The question was which strain along [100] under uniaxial stress gave SnSiO4 (Cmmm) a band gap of 1.725 eV, within 0.008 eV. It was answered with calculations using PBE in FLEUR MaX-R8.1. Runs were possible only at the following settings: -1, -0.5, 0, +0.5 and +1 %.

At 0 %, the first run gave 1.801 eV. The result was too high. With only one point, the direction was unknown, so +0.5 % was tried next, and it gave 1.760 eV. A straight line through the last two runs reached the target at about +0.93 %. The nearest setting available was +1 %, which gave 1.720 eV. This was within the tolerance of the target, and the search ended after three runs.